**Setting the in-plane stress of InCuSe2 (Pmn2_1) by varying the biaxial strain in the (010) plane**

Which biaxial strain in the (010) plane gives InCuSe2 (Pmn2_1) an in-plane stress of −1.52 GPa, allowing 0.20 GPa? The answer comes from calculations with SevenNet-l3i5, run in SevenNet. Runs can only be done at -2, -1, +1 and +2 %. Nothing in between is available.

The first run, at +1 %, gives 0.80 GPa. We know that more stretching needs more tensile stress. With the value so far too high, the next setting to try is −1 %. It gives −0.77 GPa. From a linear estimate through the last two points, the target lies near −2.0 %. The closest available setting, −2 %, yields −1.49 GPa. This meets the tolerance, which ends the search after three runs.